We look for the thickness of a film with (10-10) faces that gives Cs2ZrF6 (P-3m1) an ionisation energy of 7.658 eV, within 0.006 eV. Each run is an LDA calculation in Quantum ESPRESSO 7.5. Runs were possible at a fixed set of settings only. These were 5.4, 10.7, 16.1 and 21.4 Å.

At 10.7 Å, the calculation gives 7.639 eV. This falls short of the target. A single run cannot show the trend, so we test 16.1 Å. It gives 7.643 eV. The change helped but fell short. A run further along, at 21.4 Å, gives 7.659 eV. The value is within the tolerance. No further runs are needed.